Among 14 crystals of three elements, we look for a bulk modulus of 362.95 GPa within 10.00 GPa, calculating one candidate after another with PBE in the unnamed plane-wave code. Known values of the volume per atom, from earlier calculations, are as follows:

| candidate | volume per atom (Å³) |
|---|---|
| Y3ScAu4 (Im-3m) | 22.56 |
| Ti2AlGa (Pmmm) | 15.97 |
| Mg3Cd2O5 (Immm) | 11.27 |
| Zr4CN3 (Pm-3m) | 12.35 |
| Pd2BiAs (P-6m2) | 20.63 |
| Na2CdPb (F-43m) | 26.43 |
| TaNb2N3 (R32) | 10.94 |
| ScInN2 (P4/nmm) | 12.28 |
| Sn2SeS (R-3m) | 26.33 |
| V2W5N7 (Amm2) | 9.89 |
| Si3Ge2C (P3m1) | 17.88 |
| W3MoSi8 (Cmmm) | 13.65 |
| Ga3AsP2 (P3m1) | 21.77 |
| YCoO3 (Pnma) | 10.47 |

Candidates are chosen using a trend seen in earlier results for crystals of three elements. Those with a larger volume per atom mostly show a lower bulk modulus. The first candidate is W3MoSi8, and its bulk modulus comes out as 214.98 GPa. The result falls short of the target. We move to a smaller volume per atom and take YCoO3 (10.47 Å³), which yields 196.85 GPa. Against the rule of thumb, YCoO3 took the value further from the target. The volume per atom alone does not decide the outcome, and we go on. To raise the value, the next candidate has a smaller volume per atom. This is V2W5N7 at 9.89 Å³, giving 356.53 GPa. With this, the crystal that was looked for is found.